# Finding a crystal of the desired elastic constant C11 among crystals that contain nitrogen

The search covered 14 crystals that contain nitrogen, and the aim was an elastic constant C11 of 160.66 GPa, within 10.00 GPa. The elastic constant C11 was obtained for each candidate in turn with MACE-MPA-0 in MACE. Earlier calculations had already given the formation energy for every candidate. These values are collected below.

```json
[
  {"candidate": "TiSi5N8 (I-4)", "formation energy (eV/atom)": -1.02},
  {"candidate": "AlIn3N4 (P3m1)", "formation energy (eV/atom)": -0.26},
  {"candidate": "HfNbCN (P4/mmm)", "formation energy (eV/atom)": -1.20},
  {"candidate": "Zr3HfRu2N6 (P-3m1)", "formation energy (eV/atom)": -0.79},
  {"candidate": "TiVN (P4/nmm)", "formation energy (eV/atom)": -1.21},
  {"candidate": "ScIn6BN8 (P-42m)", "formation energy (eV/atom)": -0.17},
  {"candidate": "ZrCrN2 (P-6m2)", "formation energy (eV/atom)": -0.72},
  {"candidate": "ZrHf2Cr2N5 (R3m)", "formation energy (eV/atom)": -1.23},
  {"candidate": "Li5HfAs2N (P4/mmm)", "formation energy (eV/atom)": -0.79},
  {"candidate": "InBAsN (R3m)", "formation energy (eV/atom)": -0.05},
  {"candidate": "Al6As3P2N (P3m1)", "formation energy (eV/atom)": -0.52},
  {"candidate": "Zr3MoN4 (P-6m2)", "formation energy (eV/atom)": -1.29},
  {"candidate": "V6PN2 (P-31m)", "formation energy (eV/atom)": -0.73},
  {"candidate": "Sc2GaIn2N5 (R3m)", "formation energy (eV/atom)": -0.64}
]
```

Among crystals that contain nitrogen, a higher formation energy had mostly gone with a lower elastic constant C11 in earlier results. The choice of candidates followed this trend.

Starting with InBAsN, the calculation gave 115.49 GPa. This was too low, so a crystal with a lower formation energy was taken next: AlIn3N4, whose formation energy was -0.26 eV/atom. It gave 202.14 GPa. By a linear estimate through the last two results, the target lay at a formation energy of about -0.16 eV/atom. Of those not yet calculated, ScIn6BN8, at -0.17 eV/atom, came closest. It gave 158.92 GPa. With this, the crystal in question had been found, and the search concluded.